The question is at which biaxial strain in the (001) plane the volume per atom of Ge5Sn3 (Pm) reaches 26.820 Å³, within 0.040 Å³. This is answered by calculations with GFN1-xTB in tblite 0.8.0. Calculations can be carried out at -0.5, 0, +0.5 and +1 % only.

The first run, at 0 %, gives 27.202 Å³.

The value so far is too high. Since stretching a crystal usually gives it more volume, the next run uses −0.5 %, which gives 26.809 Å³.

The target of 26.820 Å³ is thus met within tolerance, and the search stops here.

Interpolating between the runs, a value of exactly 26.820 Å³ is estimated at about −0.486 %.